The task was to determine at which strain along [0001] under uniaxial stress Mg4SiGeO8 (P3m1) has a minimum direct gap of 7.399 eV to within 0.010 eV. I answered it with GLLB-SC runs in GPAW. Structural relaxation was done separately, with r2SCAN, before these runs. I can only run calculations at the following settings: -1.6, -0.8, 0, +0.8 and +1.6 %.

The first run, at +1.6 %, gave 7.125 eV. Because the first result was too low at the extreme setting, only one side of the range is left to search. I took +0.8 % next and obtained 7.201 eV. From a straight line through the last two runs I expected the target near -1.28 %. The run at -1.6 %, the nearest setting, gave 7.398 eV. The result lies within the tolerance of the target, so no further runs are needed.

I summarize the runs in the table that follows, keeping the order in which they were run.

| strain (%) | minimum direct gap (eV) |
|---|---|
| 1.6 | 7.125 |
| 0.8 | 7.201 |
| -1.6 | 7.398 |